Lattice parameter a of Cd4Te2SeS (Cm) as a function of share of Cd replaced by Zn, and where it meets the target

The task was to find, by calculation with PET-OMat-S in UPET 0.3.1, the share of Cd replaced by Zn at which Cd4Te2SeS (Cm) has a lattice parameter a of 7.2762 Å within 0.0200 Å. I should say that runs are possible at 0, 12.5, 50, 87.5 and 100 % and at nothing in between.

Starting at 0 %, the result was 7.7730 Å. Next comes 12.5 %, with a result of 7.7182 Å. The reason for this choice is that the first run, at an end of the available settings, gave a value that was too high, which leaves only one side open. The direction was right, but the step was too small. The next run, at 50 %, gave 7.5350 Å. That step went the right way but not far enough, so the next run was at 87.5 %, further on. It gave 7.3090 Å. The result moved towards the target but didn't reach it, so I went on to 100 %, which gave 7.2290 Å. The two neighbouring settings 87.5 % and 100 % give results on either side of 7.2762 Å, and neither is within the tolerance. The better of them is 87.5 %, with 7.3090 Å. A straight line between the two results meets the target at about 93 %, which falls between the available settings.